**Worked example: the strain along [100] under uniaxial stress at which TaNbAsP (Imm2) reaches a given mean nearest-neighbour distance**

We wish to know the strain along [100] under uniaxial stress at which the mean nearest-neighbour distance of TaNbAsP (Imm2) comes to 2.5569 Å, give or take 0.0008 Å. Calculations with PBE, carried out in VASP 6.6.1, will settle the question. It should be borne in mind that the computations are limited to -1, 0, +1 and +2 %.

We begin at +1 % and obtain 2.5673 Å. Our value is too high at this stage. Since stretching a crystal usually moves its atoms apart, the next setting to try is 0 %, and it gives 2.5618 Å. The straight line through the last pair of points crosses the target at about -0.9 %, so the next run is at -1 %, the nearest setting. It yields 2.5567 Å. The value is now close enough to 2.5569 Å, and no further runs are needed.

Below, the runs just described are set out in the order in which they were carried out.

| strain (%) | mean nearest-neighbour distance (Å) |
|---|---|
| 1 | 2.5673 |
| 0 | 2.5618 |
| -1 | 2.5567 |